**Selection by volume per atom within a set of crystals of space group Pmn2_1**

The goal is to find, among 13 crystals of space group Pmn2_1, a crystal with a volume per atom of 29.2 Å³. A deviation of 0.6 Å³ is accepted. The volume per atom of each candidate is computed separately with PET-OMat-S in UPET. The table below lists the mean atomic mass of each candidate, which is already known.

```
candidate   mean atomic mass (u)
Ga2SbAs                       84
RuAsN                         63
TiNbO4                        34
Li2MgSiS4                     24
NiPdSiGe                      66
FeSnAs                        83
InAgSe2                       95
Mg2Cu2SnSb                    69
Zr2SiPb                      104
MoGeO5                        36
ScNbGe2                       71
Ge3Sn                         84
Cd2SeS                        84
```

Among crystals of space group Pmn2_1, a higher mean atomic mass mostly goes with a larger volume per atom. The search uses this rule to choose the next candidate.

1. The first candidate is Ge3Sn. Its volume per atom comes out as 26.9 Å³.
2. The target is higher than this result. A candidate with a higher mean atomic mass is therefore chosen. InAgSe2, at 95 u, gives 29.3 Å³.

This matches the target of 29.2 Å³ within the tolerance. It is the crystal that was sought.